Which of 12 crystals of space group Fm-3m has a density of 4.74 g/cm³, within 0.20 g/cm³? We calculated the density one candidate at a time with PET-MAD-S 1.6 in UPET. For each candidate the mean atomic mass was known beforehand, as the table shows.

| candidate | mean atomic mass (u) |
|---|---|
| Rb2MgZnH6 | 27 |
| Cs2PtI6 | 136 |
| CaZrF6 | 31 |
| ScPb2PS6 | 68 |
| Na6I3N | 53 |
| Ni3Sn | 74 |
| K2MgZnF6 | 28 |
| CaTiF6 | 25 |
| Nb3Al | 76 |
| CaHfF6 | 42 |
| K2HgBiF6 | 60 |
| Na2NiF6 | 24 |

Among crystals of space group Fm-3m, a higher mean atomic mass has mostly gone with a higher density in earlier results, and this guides which candidate to try. We started with Cs2PtI6, which gives 5.32 g/cm³. The value is above the target, and the next candidate therefore has a lower mean atomic mass. For Nb3Al, with 76 u, the result is 7.27 g/cm³. Against the rule of thumb, Nb3Al took the value further from the target, which shows that the mean atomic mass alone does not decide the outcome. The search went on. Since the result is too high, we chose CaHfF6, whose mean atomic mass is lower at 42 u, and obtained 3.60 g/cm³. A linear estimate from the last two results points to a mean atomic mass of about 53 u. Among those left, Na6I3N (53 u) is closest, with a result of 2.91 g/cm³. The outcome for Na6I3N runs against the rule of thumb, showing that the mean atomic mass does not account for everything. The search continued. Since the result is too low, we chose Ni3Sn, whose mean atomic mass is higher at 74 u, and obtained 9.69 g/cm³. A straight line through the last two results puts the target at a mean atomic mass of about 59 u. Of the remaining candidates, K2HgBiF6 (60 u) comes nearest, and it gives 4.70 g/cm³. With this the target of 4.74 g/cm³ is met within the tolerance, and this crystal is the answer.